Choosing the biaxial strain in the (110) plane for a target density in LaCuSO (P4/nmm)

The task is to find the biaxial strain in the (110) plane at which the density of LaCuSO (P4/nmm) reaches 6.054 g/cm³, within 0.005 g/cm³. We answer this with PBE calculations in VASP. Calculations are limited to this set: 0, +0.5, +1 and +1.5 %.

Our starting point is +1.5 %, with a result of 5.983 g/cm³. It helps to remember that stretching a crystal usually lowers its density. Our value is too low, so +0.5 % is the next setting on the right side, and it gives 6.055 g/cm³. This value is close enough to the target, and we stop after two runs. For the record, interpolation between runs gives about +0.514 % for exactly 6.054 g/cm³.